Search for the biaxial strain in the (010) plane that gives SnS (Cmcm) a target band gap

The search concerns SnS (Cmcm): which biaxial strain in the (010) plane gives a band gap of 0.49 eV, within 0.04 eV? It is carried out with LMBJ in VASP. A separate r2SCAN relaxation preceded these calculations. Calculations are possible at -2, -1, 0, +1 and +2 % and at no other setting.

First, +2 % is tried, giving 1.12 eV.

An extreme setting was used first and produced a result above the target. Only one side of the range is left to search. +1 % gave 0.90 eV.

A straight line through the last two runs reaches the target at about -0.9 %. The nearest available setting, -1 %, gives 0.49 eV.

The search is complete after three runs: at -1 %, the result is 0.49 eV.